The task: find the strain along [010] under uniaxial stress that gives ZrTi2SnTe8 (C2/m) a volume per atom of 27.86 Å³, within 0.01 Å³. We use PBE+D3(BJ) in VASP 6.6.1. The available runs use -2.25, -1.5, -0.75 and 0 %, and nothing lies in between.

The search begins at -1.5 %, which gives 27.93 Å³. So far the value is too high. We know that stretching a crystal usually gives it more volume. This points to -2.25 % as the next setting, and it yields 27.86 Å³. That is close enough to the target of 27.86 Å³, and the search ends here.